Which of these 12 crystals that contain oxygen has a basal-plane lattice thermal conductivity at 300 K of 13.5 W/(m K), within 0.9 W/(m K)? We calculate the basal-plane lattice thermal conductivity at 300 K one candidate at a time, using r2SCAN in VASP.

The search starts from the known mean atomic mass of each crystal, listed here.

| candidate | structure | mean atomic mass (u) |
|---|---|---|
| Al2CO | R-3m | 20.49 |
| HfO2 | P4_2/nmc | 70.16 |
| ZrHfO4 | I4_1/a | 55.62 |
| HfGeO4 | I4_1/a | 52.52 |
| SnO2 | I4_1/amd | 50.24 |
| MgTiO3 | R3c | 24.03 |
| CaAlPO | P6_3mc | 28.51 |
| GaInAg2O4 | P-3m1 | 58.03 |
| LiAlC2O6 | R-3 | 15.39 |
| LiBO2 | I-42d | 12.44 |
| NbInO4 | I-4m2 | 45.29 |
| BaO | P6_3/mmc | 76.66 |

Earlier results for crystals that contain oxygen show that a higher mean atomic mass mostly goes with a lower basal-plane lattice thermal conductivity at 300 K. This guides the choice.

Start: HfO2, with a basal-plane lattice thermal conductivity at 300 K of 4.4 W/(m K). The value falls short. A crystal with a lower mean atomic mass should help. NbInO4, at 45.29 u, gives 5.6 W/(m K). Too low, so we look for a lower mean atomic mass. MgTiO3 has 24.03 u. It gives 13.4 W/(m K). This crystal fits the target 13.5 W/(m K). The search ends here, after three runs.